Search over strain along [001] under uniaxial stress for a target density in Mn2TeSe (P4/mmm)

For Mn2TeSe (P4/mmm), the strain along [001] under uniaxial stress was sought at which the density equals 5.944 g/cm³ to within 0.010 g/cm³, using VASP 6.6.1 with r2SCAN. Calculations are available only at -3, -1.5, 0, +1.5 and +3 %.

The first setting tested was 0 %, giving 5.848 g/cm³.
Because stretching a crystal usually lowers its density, a result that is too low indicates on which side the next setting lies. -3 % was therefore run, giving 5.942 g/cm³.
With this result inside the tolerance, the search was concluded after two runs.